## Solution: choosing one of the crystals of space group Pm that contain oxygen by its formation energy

Question: which of these 13 crystals of space group Pm that contain oxygen reaches a formation energy of -2.8131 eV/atom, within 0.0800 eV/atom? I answer it by calculating candidates one by one with SevenNet-0+D3(BJ) in SevenNet 0.13.0.

For every candidate the mean atomic mass is known beforehand:

```
candidate	mean atomic mass (u)
Na2AsPH8O10	14.54
LaLuSc2O6	49.98
CaHfTiPbO6	56.96
LaLuY2O6	58.77
Mg3Zn4CdO8	35.93
K8SiSn3O12	37.04
LaLuAl2O6	46.38
BaSrTe2O6	57.61
Al4SnPbO8	40.13
Sb2AsPO8	39.78
Hf2TiSiO8	46.74
Hf2SiSnO8	52.65
SiGeSn2O8	38.84
```

Earlier results for crystals of space group Pm that contain oxygen show that those with a higher mean atomic mass mostly have a lower formation energy. I use this to choose the next candidate.

I begin with K8SiSn3O12 and get a formation energy of -1.8987 eV/atom. Too high. I move to a higher mean atomic mass and choose Hf2SiSnO8 (52.65 u), which gives -2.8689 eV/atom. With this I have found the crystal for the target of -2.8131 eV/atom after two runs.